**Selecting one of the zirconium-doped crystals by its maximum gap near the Fermi level**

The question is which of 9 zirconium-doped crystals has a maximum gap near the Fermi level of 3.2 eV, within 0.1 eV. I calculate the maximum gap near the Fermi level with r2SCAN+D3(BJ)-ATM in the unnamed code, one candidate at a time.

Earlier calculations give the change in volume per atom for each candidate, as follows.

```
candidate   crystal structure                      defect  change in volume (%)
ScTaO4                   Pnc2  Zr-doped, cell of 24 atoms                 0.617
HfS3                   P2_1/m  Zr-doped, cell of 48 atoms                 0.175
ThPtSn           half-Heusler  Zr-doped, cell of 24 atoms                −2.125
YS2                      C2/m  Zr-doped, cell of 24 atoms                −1.825
Sr3Ti2O7               I4/mmm  Zr-doped, cell of 48 atoms                 2.002
CaTa4O11               P6_322  Zr-doped, cell of 32 atoms                 2.196
Cu2ZnSnSe4                I-4  Zr-doped, cell of 40 atoms                −0.029
Ga2O3                    C2/m  Zr-doped, cell of 30 atoms                 4.451
SnSe2               CdI2 type  Zr-doped, cell of 27 atoms                 0.344
```

Earlier results for zirconium-doped crystals show that those with a larger change in volume per atom mostly have a larger maximum gap near the Fermi level. I used this to guide the choice.

The first calculation, for Zr-doped HfS3, gives a maximum gap near the Fermi level of 1.5 eV.

That is too low, so the next candidate should have a larger change in volume per atom. I chose Zr-doped CaTa4O11, whose change in volume per atom is 2.196 %. It gives 3.2 eV.

The result meets the target value 3.2 eV, so this is the crystal I was looking for.